# Worked exercise: searching crystals of space group Fmmm that contain cobalt for a given maximum atomic spin moment

Among 9 crystals of space group Fmmm that contain cobalt, one with a maximum atomic spin moment of 2.661 μB, within 0.100 μB, is to be found. Candidates are calculated one by one with PBE in Quantum ESPRESSO 7.5.

For each candidate, the density of states near the Fermi level is available from earlier calculations, as listed here.

```
candidate	DOS within 0.2 eV of the Fermi level (states/eV per atom)
CoNiB	0.873
FeCoB	0.721
SrCo2CO	0.464
Fe2Co	0.613
BaCo2CO	0.475
MnFe3Co2Ni2	0.976
MnFe2Co2	1.343
Co2PbCO	0.490
FeCo7	1.055
```

Among crystals of space group Fmmm that contain cobalt, a higher density of states near the Fermi level mostly goes with a larger maximum atomic spin moment, according to earlier results. This helps us choose the next candidate. Starting with SrCo2CO, we find a maximum atomic spin moment of 0.071 μB. Too low. We therefore choose FeCo7, whose density of states near the Fermi level is higher (1.055 states/eV per atom), and find 2.665 μB. We have found the crystal we were looking for, which ends the search.